This section identifies a crystal among 13 crystals that contain tantalum whose shear modulus equals 67.2 GPa within 5.0 GPa. Each candidate is calculated in turn with PET-OMAD-S in UPET.

The table below gives the formation energy of every candidate from earlier calculations.

```
candidate    structure  formation energy (eV/atom)
Ta3NbC4          Pm-3m                     -0.6756
TiTa2Ru3        P4/mmm                     -0.4592
TaWAs4            Cmmm                     -0.0308
TaNbC2           P-3m1                     -0.3466
TaV4              C2/m                      0.0422
TiTaAl2           Pmmm                     -0.3293
Ti2TaMo3          Cmmm                     -0.0888
Ta2MoB6           R-3m                     -0.5885
TaNbN             P3m1                     -0.9675
Ta2VC3            Immm                     -0.6003
TaV5CN5           P3m1                     -1.0823
TaNb3Bi2As2         Cm                     -0.2203
Ta3W2C5         I4/mmm                     -0.3237
```

The choice of candidates follows a trend seen in earlier results for crystals that contain tantalum. In these, a higher formation energy usually comes with a lower shear modulus.

The first candidate is Ta2MoB6, whose shear modulus comes out at 176.1 GPa.

The value exceeds the target. We therefore choose TaV4, whose formation energy is higher at 0.0422 eV/atom, and obtain 22.1 GPa.

A straight line through the last two results puts the target at a formation energy of about -0.1425 eV/atom. Of the remaining candidates, Ti2TaMo3 comes closest (-0.0888 eV/atom) and gives 47.6 GPa.

A linear estimate from the last two results places the target near a formation energy of -0.1895 eV/atom. The nearest remaining candidate, TaNb3Bi2As2 with -0.2203 eV/atom, yields 65.2 GPa.

The calculation for TaNb3Bi2As2 gives 65.2 GPa and thus meets the target.